**A target ionisation energy among films with (100) faces**

Using CP2K at the PBE level, we looked for a crystal among 14 films with (100) faces whose ionisation energy is 6.39 eV, within 0.10 eV, one calculation at a time. Before the calculations, the structures were relaxed using PBEsol. The band gap of each candidate is already known from earlier calculations:

| candidate | crystal structure | film | band gap (eV) |
|---|---|---|---|
| HfTiO4(100) | P2_1 | 14.6 Å | 2.307 |
| CoSbS(100) | Pmn2_1 | 3.6 Å | 0.227 |
| Rb2CdCl4(100) | I4/mmm | 5.2 Å | 3.662 |
| SrCaTi2O6(100) | I-42m | 5.4 Å | 3.277 |
| Ga3As2P(100) | Imm2 | 7.9 Å | 1.063 |
| Sr2TiSnO6(100) | I4/m | 5.6 Å | 3.086 |
| ScBS3(100) | I-4m2 | 6.8 Å | 0.220 |
| Ag2S(100) | Cmcm | 4.6 Å | 2.060 |
| ZrGeO4(100) | I-4m2 | 3.8 Å | 3.268 |
| Si5Ge(100) | Imm2 | 3.9 Å, H-capped | 2.154 |
| Sn2Pb3Te4Se(100) | I4mm | 8.9 Å | 0.455 |
| TaAlO4(100) | C2/m | 17.4 Å | 3.822 |
| Sn4PbSe5(100) | I4/mmm | 8.5 Å | 0.694 |
| BaSrTiO4(100) | I4mm | 3.9 Å | 2.844 |

Among earlier results for films with (100) faces, those with a larger band gap mostly have a higher ionisation energy, which guides the choice here.

The first candidate is SrCaTi2O6(100), with an ionisation energy of 5.68 eV.

The value is too low, so the next candidate, TaAlO4(100), has a larger band gap (3.822 eV). It yields 7.66 eV.

Linearly, the target should lie at a band gap of about 3.472 eV. The nearest remaining crystal is Rb2CdCl4(100) (3.662 eV), which gives 6.45 eV.

This meets the target of 6.39 eV, so it is the crystal in question.